## Adjusting the share of Mg replaced by Ti to reach a target transverse speed of sound in MgB2 (P6/mmm)

The task is to find the share of Mg replaced by Ti at which MgB2 (P6/mmm) has a transverse speed of sound of 6.7 km/s, within 0.1 km/s. For this, calculations are made with PET-OMAD-S in UPET 0.3.1. For this question, the settings at which runs can be carried out are 0, 25, 50, 75 and 100 %, and no others.

The first run is made at 75 %, and a value of 7.3 km/s is obtained.

Here the result lies too high. To find out which way to go, a second run is needed, and it is made at 25 %. A value of 6.9 km/s is obtained.

The target has not yet been reached, although the last step went the right way. A run further on, at 0 %, gives 6.7 km/s.

The required accuracy has been reached, and the search is finished with three runs.

The table below summarises the runs described above, listed in the order in which they were performed.

```
share replaced (%)  transverse speed of sound (km/s)
75                                               7.3
25                                               6.9
0                                                6.7
```